Reaching a chosen electron affinity in BeO (P4_2/mnm) by adjusting thickness of a film with (001) faces

For BeO (P4_2/mnm), we search for the thickness of a film with (001) faces that yields an electron affinity of 1.510 eV, allowing a deviation of 0.010 eV. Each trial is a calculation with PBEsol in VASP. The settings available for the runs are limited to 5.4, 8.1, 10.8 and 13.4 Å.

The first run, at 10.8 Å, gives 1.528 eV.
The result is too high, but a single run leaves the direction open. A second calculation at 5.4 Å gives 1.742 eV.
The last step went the wrong way, so the next run is at 13.4 Å, on the other side. It gives 1.504 eV.
With this result inside the tolerance, the search stops, having taken three runs in total.